Calculations with vdW-DF-cx in SIESTA 5.4.2 are used to search 10 crystals that contain germanium for one whose minimum direct gap comes to 1.68 eV, allowing a deviation of 0.10 eV, with one candidate calculated at a time. The calculations start from crystal structures that had already been relaxed with PBE. The search can draw on the mean atomic mass, known for every candidate and set out in the table below.

```
candidate   structure  mean atomic mass (u)
SiGeO4           P6_3                 27.45
CsRbGe2Br6     P4/mmm                 84.31
HfGe3O8          Immm                 43.70
Zr3Ge3N8         R-3m                 43.12
Si2GeSnO8        Pmmm                 31.29
SiGe2SnO8        Cmm2                 35.00
Ge5SnN8         F-43m                 42.42
GeSnO4           Cmmm                 42.56
ZrGe3O8          P2/m                 36.43
GeO2           C222_1                 34.88
```

Previous results for crystals that contain germanium suggest an opposing trend: where the mean atomic mass is higher, the minimum direct gap is mostly smaller, and the search draws on this. Starting with SiGe2SnO8, the calculation gives a minimum direct gap of 1.17 eV. This falls short of the target, and the search therefore turns to a crystal with a lower mean atomic mass, namely SiGeO4 (27.45 u). Its result is 4.25 eV. Drawing a straight line through the two most recent results places the target near a mean atomic mass of 33.75 u, so GeO2, the closest of those left at 34.88 u, is calculated next and yields 3.17 eV. Across the three runs carried out, no crystal met the requirement. The guiding rule and the values already obtained indicate that the desired mean atomic mass should lie between 34.88 u and 35.00 u, and because none of the untried candidates falls inside these bounds, the search was brought to an end. The nearest value was found for SiGe2SnO8, namely 1.17 eV.